**Screening of crystals of two elements for a specified isotopically pure lattice thermal conductivity at 300 K**

Which of 8 crystals of two elements has an isotopically pure lattice thermal conductivity at 300 K of 139 W/(m K), within 10 W/(m K)? Candidates are calculated one by one, using rev-vdW-DF2 in VASP. Each candidate's mean atomic mass is known in advance, as shown here.

```
candidate,structure,mean atomic mass (u)
BN,wurtzite,12.41
HfS2,CdI2 type,80.87
GaSe,P-6m2,74.35
BN,R3m,12.41
BSe,P-3m1,44.89
PtO2,CdI2 type,75.69
SnSe2,CdI2 type,92.22
InS,R-3m,73.44
```

The selection draws on earlier results for crystals of two elements, in which a higher mean atomic mass has mostly been accompanied by a lower isotopically pure lattice thermal conductivity at 300 K. The first candidate is InS, with an isotopically pure lattice thermal conductivity at 300 K of 9 W/(m K). This is below the target, so a crystal with a lower mean atomic mass was chosen next: BSe, whose mean atomic mass is 44.89 u. It gives 133 W/(m K). That matches the target of 139 W/(m K), so this is the crystal being looked for.